Picking from aluminium-doped crystals that contain oxygen by maximum gap near the Fermi level

Which of these 11 aluminium-doped crystals that contain oxygen reaches a maximum gap near the Fermi level of 2.57 eV within 0.10 eV? Running them in turn with r2SCAN in VASP 6.6.1. Earlier calculations give the change in volume per atom of each candidate. They are listed below.

<table>
<tr><th>candidate</th><th>crystal structure</th><th>defect</th><th>change in volume (%)</th></tr>
<tr><td>Mg4ZnO5</td><td>C2/m</td><td>Al-doped, cell of 30 atoms</td><td>1.425</td></tr>
<tr><td>ZnO</td><td>rock salt</td><td>Al-doped, cell of 32 atoms</td><td>0.544</td></tr>
<tr><td>Mg3ZnO4</td><td>Pm-3m</td><td>Al-doped, cell of 32 atoms</td><td>0.797</td></tr>
<tr><td>BaSi6N8O</td><td>Imm2</td><td>Al-doped, cell of 32 atoms</td><td>1.589</td></tr>
<tr><td>Li2SiO3</td><td>Cmc2_1</td><td>Al-doped, cell of 36 atoms</td><td>1.119</td></tr>
<tr><td>Sr3GeO5</td><td>P-43m</td><td>Al-doped, cell of 36 atoms</td><td>-0.775</td></tr>
<tr><td>Si2GeSnO8</td><td>P1</td><td>Al-doped, cell of 24 atoms</td><td>3.009</td></tr>
<tr><td>Mg2Zn3O5</td><td>R3m</td><td>Al-doped, cell of 30 atoms</td><td>-0.020</td></tr>
<tr><td>GeSn3O8</td><td>Pmmm</td><td>Al-doped, cell of 24 atoms</td><td>-2.828</td></tr>
<tr><td>WSnO4</td><td>P2_13</td><td>Al-doped, cell of 24 atoms</td><td>-1.109</td></tr>
<tr><td>CaMgC2O6</td><td>R-3</td><td>Al-doped, cell of 40 atoms</td><td>1.893</td></tr>
</table>

Among aluminium-doped crystals that contain oxygen, earlier results link a larger change in volume per atom to a larger maximum gap near the Fermi level in most cases. The choice follows this.

Run 1 is Al-doped BaSi6N8O. Its maximum gap near the Fermi level comes out at 4.51 eV.

Too high. Next comes Al-doped WSnO4, whose change in volume per atom is smaller at -1.109 %. Its result is 1.89 eV.

Linear estimate: change in volume per atom near -0.409 %. Nearest remaining candidate is Al-doped Sr3GeO5, at -0.775 %. Got 3.26 eV.

Search stopped. The results so far and the search rule say the wanted crystal should have a change in volume per atom between -1.109 % and -0.775 %. No untried candidate falls in that range. Closest result: Al-doped WSnO4, with 1.89 eV.